## Tuning the lattice parameter a of In2Au (antifluorite) by share of In replaced by Pd

Question: at which share of In replaced by Pd does the lattice parameter a of In2Au (antifluorite) reach 6.24 Å, within 0.02 Å? The answer is obtained from OFR2 calculations in VASP. Calculations are available only at 0, 12.5, 50, 87.5 and 100 %.

The search begins at 100 % with a result of 6.07 Å.

The value from the first run, taken at the outermost setting, was too low. This left one side of the range open, and 50 % was tried next, with the result 6.25 Å.

This satisfies the tolerance for the target value 6.24 Å, and the search ends after two runs.

Exactly 6.24 Å corresponds, by interpolation between the runs, to about 52.8 %.